We ask at which biaxial strain in the (001) plane the density of Sr2NbRuO6 (C2/m) reaches 6.302 g/cm³, within 0.010 g/cm³, and answer this with calculations using PBEsol in VASP 6.6.1. Runs are available at -1.6, -0.8, 0, +0.8 and +1.6 % and at no other settings.

The first run, at 0 %, gives 6.250 g/cm³. The search now has a value that is too low. Because stretching a crystal usually lowers its density, it turns to −0.8 %, and this run produces 6.298 g/cm³. This meets the target of 6.302 g/cm³ within the tolerance, so no further runs are needed.